**Selection of crystals that contain zinc by formation energy**

The question was which of 16 crystals that contain zinc had a formation energy of -1.828 eV/atom, within 0.060 eV/atom. It was answered by PBE calculations in VASP, one candidate after another.

Before the search, the mean nearest-neighbour distance of each candidate was already known from earlier calculations:

```
candidate    structure  mean nearest-neighbour distance (Å)
BaSr7Zn4S12         Pm                               2.5812
MgZnSi2O6       Pmc2_1                               1.8499
ZrTaZnPt          P4mm                               2.8144
ZnNiBi2          P-3m1                               2.6937
Zn3CdSe4           R3m                               2.5037
Li6ZnO4       P4_2/nmc                               1.9412
Sr2ZnOsO6       P4/mmm                               2.1081
La2ZnPd         P4/mmm                               3.2102
Li4Zn4As3P       P-43m                               2.5376
Mg3Zn2CdS6          Pm                               2.4165
Zn3CdSe2S2        P3m1                               2.4428
ZnCd3Se2S2        Pmm2                               2.5117
La2ZnAu         P4/mmm                               3.2684
Mg4ZnS5           I4/m                               2.5820
Ba4MgZnAs4        I222                               2.9273
ZnCdCu2O4           Pm                               2.0056
```

In earlier results for crystals that contain zinc, those with a larger mean nearest-neighbour distance mostly also had a higher formation energy, and this trend guided the search. Zn3CdSe4 was taken as the first candidate. Its formation energy was -0.668 eV/atom. Since the value was too high, MgZnSi2O6 was calculated next, as its mean nearest-neighbour distance of 1.8499 Å was smaller. The result was -2.312 eV/atom. The straight line through the two latest results met the target at a mean nearest-neighbour distance of about 2.0424 Å, and ZnCdCu2O4, at 2.0056 Å, was the nearest candidate left. It gave -0.758 eV/atom. A straight line through the last two results put the target at a mean nearest-neighbour distance of about 1.8984 Å. Of the crystals left, Li6ZnO4 came nearest (1.9412 Å), and it gave -1.814 eV/atom. With this, the crystal matching -1.828 eV/atom had been found, after four runs.